To find which of 12 crystals of three elements reaches a mean nearest-neighbour distance of 1.9076 Å within 0.0400 Å, the candidates are calculated one after another with VASP at the PBE level. The mean atomic mass of every candidate is already known and is listed in the following table.

| candidate | structure | mean atomic mass (u) |
|---|---|---|
| Cr2CdSe4 | spinel | 76 |
| Lu3Sc2N5 | R-3m | 68 |
| Mg3CdSe4 | P-43m | 63 |
| LuYO3 | cubic perovskite | 62 |
| Sb4Te5Se | C2/m | 120 |
| ScAlO3 | R-3 | 24 |
| SrHfO3 | cubic perovskite | 63 |
| Ta3CN2 | Ama2 | 97 |
| LiZnN | P4/nmm | 29 |
| Cs6ZnSe4 | P6_3mc | 107 |
| Ni2CuW | Heusler | 91 |
| In2AuSn | P3m1 | 136 |

Earlier results for crystals of three elements point to a common trend: where the mean atomic mass is higher, the mean nearest-neighbour distance is mostly larger as well. This relation guided the choice of candidates.

1. Beginning with Ni2CuW, one obtains a mean nearest-neighbour distance of 2.5190 Å.
2. Because the last value is too high, LiZnN is chosen next for its lower mean atomic mass of 29 u, yielding 2.1686 Å.
3. The value lies above the target, which points to a candidate whose mean atomic mass is lower. For ScAlO3, with 24 u, the result is 1.9282 Å.

The crystal thus satisfies the requirement, and the search concluded after three runs.